Screening crystals of space group R3 that contain oxygen by minimum direct gap

One at a time, candidates from 11 crystals of space group R3 that contain oxygen are calculated with PBEsol in FLEUR MaX-R8.1 until one shows a minimum direct gap of 0.502 eV, within 0.100 eV. The crystal structures had been relaxed beforehand with PBE.

The mean atomic mass of each candidate is already known and is listed below.

```
candidate  mean atomic mass (u)
YAl3O6                    26.58
LaTaPb2O6                 83.03
GaIn3O6                   51.02
LuAl2GaO6                 39.47
YGa2InO6                  43.92
Li2GeTeO6                 31.01
GaBi3O6                   79.27
Y3GaO6                    43.24
Cd2GeSnO6                 51.22
KLiNb2O6                  32.78
LuAlGa2O6                 43.74
```

Earlier results for crystals of space group R3 that contain oxygen show that those with a higher mean atomic mass mostly have a smaller minimum direct gap. This relation guides the choice among the candidates.

1. GaIn3O6 is taken first, with a result of 1.173 eV.
2. Since the value is too high, Cd2GeSnO6 is chosen next for its higher mean atomic mass of 51.22 u. It yields 0.528 eV.

This crystal meets the target, and the search ends after two runs.